Which of 14 crystals of space group R3m that contain sulfur has a formation energy of −0.6484 eV/atom, within 0.0200 eV/atom? We calculate the formation energy one candidate at a time with PBE+D3(BJ) in Quantum ESPRESSO 7.5.

We start from the mean nearest-neighbour distance of the candidates, as found in earlier calculations.

| candidate | mean nearest-neighbour distance (Å) |
|---|---|
| Al4TeSeS2 | 2.44 |
| Ga2SeS | 2.41 |
| ZnCd2HgSe2S2 | 2.49 |
| InS | 2.53 |
| Sb2Te2S | 2.90 |
| ZnCdSeS | 2.41 |
| GaAgSeS | 2.45 |
| InBi2SbS6 | 2.70 |
| Bi4Te3S3 | 2.95 |
| BeGeS3 | 2.24 |
| CdHgSeS | 2.58 |
| Ga4TeSe2S | 2.47 |
| In2TeSeS | 2.77 |
| Ga4TeSeS2 | 2.44 |

We are guided by a trend from earlier results for crystals of space group R3m that contain sulfur: a larger mean nearest-neighbour distance mostly comes with a higher formation energy. Sb2Te2S comes first, and its formation energy is −0.1707 eV/atom. The value is above the target. The next candidate should have a smaller mean nearest-neighbour distance. Ga2SeS has 2.41 Å, and it gives −0.6359 eV/atom. The search ends here, since this crystal is the one that matches −0.6484 eV/atom.